The target is a minimum direct gap of 3.794 eV for Sr2ZrO4 (I4/mmm), within 0.010 eV, and the setting to be found is the biaxial strain in the (001) plane. All runs use r2SCAN in GPAW 26.7.0. Only the settings 0, +0.8, +1.6 and +2.4 % can be used for the calculations.

A first run at 0 % gives 3.934 eV. The starting setting sat at the edge of what is available, and the value it produced is too high. That leaves only settings on one side. Running +1.6 % next gives 3.799 eV. The value falls within the tolerance of the target, which completes the search in two runs.